For MnCoNi2 (Pmmm), the biaxial strain in the (001) plane giving a density of states near the Fermi level of 1.041 states/eV per atom within 0.006 states/eV per atom is located with PBE calculations in VASP. Only -2.4, -1.6, -0.8 and 0 % are supported as settings for new runs.

The calculation at 0 % yields 0.920 states/eV per atom.

The opening run at the outermost setting gave too low a value. The search was accordingly continued on the only side left, with -0.8 %, for which 0.956 states/eV per atom was obtained.

From a straight line through the last two results, the target is expected at about -2.69 %. The run at -2.4 %, the nearest possible, gives 1.039 states/eV per atom.

With this, 1.041 states/eV per atom is matched within the tolerance after three runs, and the search is closed.